Here we search 14 films that contain tin for one with an ionisation energy of 4.63 eV, accepting a deviation of 0.09 eV. The calculations, made one candidate at a time, use PBEsol in the unnamed plane-wave code. Earlier calculations have already given the mean nearest-neighbour distance of every candidate. These values are collected in the following table.

```
candidate          crystal structure                     film  mean nearest-neighbour distance (Å)
ZnBeGeSnP4(100)                  I-4                    8.1 Å                               2.2767
Sn2S3(010)                      Pnma                    3.8 Å                               2.4392
CdSn4Se5(100)                   I4/m                    9.3 Å                               2.7553
GeSn5C4(11-20)                   R3m                    3.7 Å                               2.1169
SnO2(001)                     rutile                    8.0 Å                               2.0062
SnSiO4(110)                   C222_1                   15.4 Å                               1.6891
CaSnO3(11-20)                    R-3                    8.3 Å                               2.0778
Ag2SnSeS2(100)                Cmc2_1                   12.2 Å                               2.4259
Si3Ge2SnC2(11-20)               P3m1                    7.2 Å                               2.0755
Sn2PbTe3(001)                      –  10 Å, Sn at the surface                               3.0859
GeSn3C2(11-20)                  P3m1                    3.7 Å                               2.1682
Ba2Sn3O8(110)                   C2/m                    5.7 Å                               2.1118
Ag2SnTe2Se(010)               Cmc2_1                   13.4 Å                               2.6391
SnPb4Se5(110)                 I4/mmm                    9.1 Å                               2.9387
```

Within films that contain tin, earlier results show that the ionisation energy is mostly lower when the mean nearest-neighbour distance is larger. This observation guides the choice that follows.

A first calculation is made for Ag2SnSeS2(100). The result is 5.37 eV.

We are above the target, so we look for a larger mean nearest-neighbour distance. The choice falls on Ag2SnTe2Se(010), with 2.6391 Å, which gives 4.81 eV.

A straight line through the last two results places the target at a mean nearest-neighbour distance of about 2.7076 Å. Of the remaining candidates, CdSn4Se5(100) comes nearest, with 2.7553 Å, and it gives 4.33 eV.

At this point the search has no crystal to propose. With 4.63 eV as the goal, the results so far and the rule we followed indicate a mean nearest-neighbour distance between 2.6391 Å and 2.7553 Å for the wanted crystal. None of the remaining candidates has a value in that range. For reference, the closest result was that of Ag2SnTe2Se(010), at 4.81 eV.